## Which biaxial strain in the (0001) plane yields the wanted mean nearest-neighbour distance for Ti2Ta2VC5 (R-3m)

At what biaxial strain in the (0001) plane does Ti2Ta2VC5 (R-3m) have a mean nearest-neighbour distance of 2.1547 Å, within 0.0010 Å? PET-MAD-S 1.6 runs in UPET are used to find out. The available settings are -1.5, -0.75, 0, +0.75 and +1.5 %, and nothing in between can be run.

The first run, at +1.5 %, gives 2.1824 Å.

So far the result is too high, and stretching a crystal usually moves its atoms apart. That points to 0 %, which gives 2.1681 Å.

From the last two runs, a linear estimate gives roughly -1.41 %. -1.5 % is the nearest setting on offer, and it yields 2.1551 Å.

This lies within the tolerance. Done in three runs.